Among 9 crystals of space group I-42d that contain nitrogen, which one reaches a band gap of 4.5 eV, within 0.1 eV? Calculations with HSE06 in VASP go through them one at a time. The table below gives the known mean atomic mass of each candidate.

```
candidate  mean atomic mass (u)
ZnCN2                     26.35
MgCN2                     16.08
BePbN2                    61.06
BeGeN2                    27.41
CuPN2                     30.63
MgGeN2                    31.24
BeCN2                     12.26
CdGeN2                    53.26
CuAsN2                    41.62
```

For crystals of space group I-42d that contain nitrogen, earlier data suggest the mean atomic mass and the band gap mostly move in opposite directions: a higher mean atomic mass usually means a smaller band gap. This steers the search.

1. The first candidate is CuPN2, with a band gap of 3.4 eV.
2. Since the value falls short, we turn to MgCN2, with a lower mean atomic mass of 16.08 u. The result is 5.4 eV.
3. The last two results, taken on a straight line, suggest a mean atomic mass of roughly 22.63 u. Nearest to that among the rest is ZnCN2 (26.35 u), giving 4.9 eV.
4. The result is above the target. Moving to a higher mean atomic mass, we try BeGeN2 (27.41 u), which gives 4.5 eV.

This crystal meets the target, so the search is done.